Search over share of Ti replaced by Zr for a target lattice parameter c in TiO (P-62m)

At which share of Ti replaced by Zr does the lattice parameter c of TiO (P-62m) come to 2.8590 Å, to within 0.0200 Å? Calculations with r2SCAN in the unnamed plane-wave code are used to answer this. Calculations are available only at the following settings: 0, 16.7, 50, 83.3 and 100 %.

The first run, at 16.7 %, gives 2.9100 Å. Being too high, this value calls for a second run, since the direction cannot be inferred from one point. At 50 % the result is 3.0473 Å. A linear estimate based on the last two results places the target near 4 %. The closest setting that can be used is 0 %, and it yields 2.8653 Å. This is close enough to the target of 2.8590 Å to satisfy the tolerance. The search therefore ends, having required three runs.

The table that follows gathers all of the runs described above, in their original order.

| share replaced (%) | c (Å) |
|---|---|
| 16.7 | 2.9100 |
| 50 | 3.0473 |
| 0 | 2.8653 |